### Mean nearest-neighbour distance of LiCl (wurtzite) as a function of thickness of a film with (10-10) faces

Goal: find the thickness of a film with (10-10) faces at which the mean nearest-neighbour distance of LiCl (wurtzite) equals 2.323 Å to within 0.003 Å. Method: PBE calculations in GPAW 26.7.0. The available settings are 3.4, 6.8, 10.2 and 13.6 Å. Values between them cannot be run.

We start at 6.8 Å. The result is 2.296 Å.

Too low. A single run does not say which way to change the setting, so the next run is at 10.2 Å. It gives 2.324 Å.

No further runs are needed, because this value is within the tolerance. In total, the search took two runs.